Target: a minimum direct gap of 2.0 eV, within 0.2 eV. Candidates: 9 crystals of space group P-3m1. Method: G0W0@LDA in ABINIT, one candidate per run. We used structures relaxed with PBE+D3(BJ). The known mean atomic masses of the candidates are as follows.

```
candidate  mean atomic mass (u)
ZrHfS4                       66
In2S3                        65
GeO2                         35
TiSnS4                       49
CaH2O2                       15
MoTeS                        85
MgH2O2                       12
MoSeS                        69
ZrSnS4                       56
```

In earlier results for crystals of space group P-3m1, a smaller minimum direct gap mostly comes with a higher mean atomic mass. Candidates are chosen with this in mind.

A first calculation, for GeO2, gives 5.3 eV.

This is too high, so a crystal with a higher mean atomic mass is next: MoSeS, with 69 u. It gives 2.0 eV.

The result is close enough to 2.0 eV, so this is the crystal looked for.